Which of 14 crystals of space group P-4m2 that contain germanium has a bulk modulus of 83.17 GPa, within 6.00 GPa? To find out, we calculate the bulk modulus with MACE-MPA-0 in MACE, one candidate at a time. Previous calculations provide a starting point: the volume per atom of each candidate, shown here.

```
candidate	volume per atom (Å³)
Nb2Co2SiGe	15.514
NbGe2Sn	27.699
Si3Ge	21.069
WGeC2	12.418
Ge3Sn	26.062
SiGeSn2	27.835
Si2GeSn	24.545
GeSnPb2	35.546
Hf4Si2GeSnO16	11.875
Si3Ge4Pb	23.873
TaSi3Ge4	22.295
NiPd2PtGe2	15.032
GePb2C	24.972
Mn4FeCoGe2	11.870
```

The choice is guided by a pattern seen earlier in crystals of space group P-4m2 that contain germanium. Those whose volume per atom is larger mostly have a lower bulk modulus.

The first candidate is NbGe2Sn, with a bulk modulus of 57.71 GPa. That falls short of the target, which points to a smaller volume per atom. The choice is GePb2C, with a volume per atom of 24.972 Å³, and it comes out at 54.54 GPa. GePb2C breaks the rule of thumb. Its result lies further from the target, which shows that the volume per atom alone does not decide the outcome. Since the value falls short, we look for a smaller volume per atom and choose TaSi3Ge4, with 22.295 Å³. Its result is 66.87 GPa. A linear estimate from the last two results points to a volume per atom near 18.756 Å³. Of those still untested, Si3Ge is closest at 21.069 Å³, and it comes out at 79.93 GPa. This crystal fits the target of 83.17 GPa, and the search ends here.